Which of 12 films with (11-20) faces reaches a minimum direct gap of 1.22 eV within 0.08 eV? I address this with PBE calculations in VASP 6.6.1, one candidate after another.

The table gives the mean nearest-neighbour distance of every candidate, as obtained in earlier calculations.

| candidate | crystal structure | film | mean nearest-neighbour distance (Å) |
|---|---|---|---|
| Sc2Al3N5(11-20) | – | 8 Å, Sc at the surface | 1.927 |
| MgO(11-20) | P6_3/mmc | 5.3 Å | 1.992 |
| ZnCdSe2(11-20) | P3m1 | 4.2 Å | 2.457 |
| Cd3Hg3Te2S4(11-20) | – | 7 Å, S at the surface | 2.641 |
| ScGaO3(11-20) | R-3 | 7.8 Å | 1.947 |
| GaAlP2(11-20) | R3m | 7.8 Å | 2.352 |
| AlGa2As2P(11-20) | P3m1 | 4.0 Å | 2.372 |
| ZnBeSe2(11-20) | P3m1 | 3.9 Å | 2.216 |
| Al2O3(11-20) | R-3 | 7.3 Å | 1.812 |
| AlInBAs3(11-20) | P3m1 | 3.9 Å | 2.261 |
| In5Sb2As2P(11-20) | R3m | 4.5 Å | 2.655 |
| Ga4InSb5(11-20) | R3m | 4.5 Å | 2.668 |

Since earlier results for films with (11-20) faces mostly pair a larger mean nearest-neighbour distance with a smaller minimum direct gap, I use the mean nearest-neighbour distance to pick which candidate to try.

I start with In5Sb2As2P(11-20), whose minimum direct gap comes out as 1.55 eV. Too high. A crystal with a larger mean nearest-neighbour distance comes next, namely Ga4InSb5(11-20) at 2.668 Å, which gives 1.26 eV. This crystal is the one sought, as its value is close enough to 1.22 eV to meet the tolerance.